Task: among 12 crystals of four elements, find one with a formation energy of -1.0187 eV/atom, within 0.0500 eV/atom. Each candidate is calculated in turn with PBEsol in VASP.

For every candidate, the mean atomic mass is already available:

| candidate | structure | mean atomic mass (u) |
|---|---|---|
| Ni3Pt2MoSi6 | P4mm | 69 |
| Zr5Hf3C2N6 | Pm | 69 |
| GaInTeSe | Fmmm | 98 |
| MnFeCo3Pd3 | Amm2 | 76 |
| In2Cu3RhO6 | C2/m | 52 |
| TaNbCo8Mo2 | P3m1 | 78 |
| GaCuSn2O6 | Pmm2 | 47 |
| GaIn2BiP2 | P3m1 | 95 |
| Ga3In4As2P5 | R3m | 70 |
| CaCoNiSb2 | I-4m2 | 80 |
| Sc2GaInN4 | P3m1 | 41 |
| Ti2Mo2CN3 | P3m1 | 43 |

The rule for crystals of four elements is simple. A higher mean atomic mass mostly comes with a higher formation energy. So mean atomic mass guides the search. The calculation for Ga3In4As2P5 comes first. It gives a formation energy of -0.2468 eV/atom. Too high. Next is Ti2Mo2CN3, whose mean atomic mass is lower (43 u). The result is -0.8982 eV/atom. Above the target. The next candidate, Sc2GaInN4, has a lower mean atomic mass of 41 u. It gives -0.9966 eV/atom. This crystal fits. The search stops here.